**A target electron affinity among films with (100) faces**

Among 13 films with (100) faces, the aim is one with an electron affinity of 3.27 eV, give or take 0.20 eV. The electron affinity is calculated with WC in SIESTA for one candidate after another. As a starting point, here is the mean nearest-neighbour distance of each candidate from earlier calculations.

```
candidate      crystal structure                     film  mean nearest-neighbour distance (Å)
KAuS(100)                   Cmcm                    9.4 Å                                 2.61
LiCuO2(100)                 C2/m                    5.0 Å                                 1.90
LiAgF2(100)               Pmn2_1                    9.4 Å                                 1.96
Cs4PF(100)                Pmn2_1                    5.7 Å                                 2.84
TiO2(100)                 rutile                   13.9 Å                                 1.87
AlInSbN3(100)                  –  10 Å, Sb at the surface                                 1.98
ScAlInN3(100)                  –  10 Å, Sc at the surface                                 1.97
In3As2N(100)                Imm2                    4.0 Å                                 2.27
La4Y2O9(100)                C2/m                   13.5 Å                                 2.28
AlIn2N3(100)                   –  10 Å, In at the surface                                 1.98
GeSnO4(100)                 Cmmm                    6.5 Å                                 1.92
HfTiO4(100)                I-4m2                    5.9 Å                                 1.89
LiAg2Br3(100)               Cmmm                    8.4 Å                                 2.77
```

Earlier results for films with (100) faces show that those with a larger mean nearest-neighbour distance mostly have a smaller electron affinity, which helps guide the choice.

The first candidate is Cs4PF(100), and its electron affinity comes out as 0.42 eV. Below the target, then. Next in line is La4Y2O9(100), chosen for its smaller mean nearest-neighbour distance of 2.28 Å, and it gives 1.37 eV. Since the value is below the target, GeSnO4(100) follows, its mean nearest-neighbour distance of 1.92 Å being smaller. It returns 7.19 eV. Going by a straight line through the last two results, the target should sit at a mean nearest-neighbour distance of about 2.16 Å. Next comes In3As2N(100) (2.27 Å), giving 3.59 eV. After four runs, the search ends without a match. Judging by the results so far and the rule that steered the search, the crystal being sought should have a mean nearest-neighbour distance between 2.27 Å and 2.28 Å, yet none of the untried candidates falls in that range. The nearest result came from In3As2N(100), at 3.59 eV.